The target is a substitution energy of 5.325 eV within 0.200 eV. Candidates are 14 point defects in crystals that contain gallium, calculated successively with PBE in VASP 6.6.1. Each candidate's change in volume per atom, taken from earlier calculations, is listed in the table.

| candidate | crystal structure | defect | change in volume (%) |
|---|---|---|---|
| Al5GaP3N3 | Cm | Sc-doped, cell of 36 atoms | 1.5 |
| Ga2InBP4 | P3m1 | Pb-doped, cell of 32 atoms | 0.9 |
| GaCo | CsCl type | Cu-doped, cell of 32 atoms | −0.5 |
| AlGa2As2N | Imm2 | Ge-doped, cell of 30 atoms | 0.2 |
| Al5GaN6 | R3 | Mg-doped, cell of 48 atoms | 1.0 |
| Ga2AsP | R3m | Ge-doped, cell of 28 atoms | 1.3 |
| GaSb | wurtzite | Zn-doped, cell of 36 atoms | −1.0 |
| Ti2Ga | P6_3/mmc | Zn-doped, cell of 36 atoms | 0.0 |
| GaAlN2 | Cm | C-doped, cell of 36 atoms | 0.9 |
| GaInAsN | P3m1 | Si-doped, cell of 36 atoms | −0.8 |
| GaBP2 | P-4m2 | Sn-doped, cell of 32 atoms | 1.5 |
| GaIn2As2P | P3m1 | Si-doped, cell of 24 atoms | −1.8 |
| V6GaSi | Pm-3 | Ge-doped, cell of 32 atoms | 0.5 |
| GaInO3 | Cm | Hg-doped, cell of 30 atoms | 2.5 |

Among point defects in crystals that contain gallium, a larger change in volume per atom has mostly gone with a higher substitution energy in earlier results, and this guides the search.

The calculation begins with Pb-doped Ga2InBP4 and yields 1.484 eV. To raise the result, the next candidate has a larger change in volume per atom: Sc-doped Al5GaP3N3 at 1.5 %, yielding −1.050 eV. Against the rule of thumb, the value for Sc-doped Al5GaP3N3 moved away from the target. The change in volume per atom is therefore only a partial guide, and the search proceeds. Since the value lies below the target, we turn to Hg-doped GaInO3, whose change in volume per atom is larger at 2.5 %. It gives 5.250 eV. This is the crystal sought, found after three runs.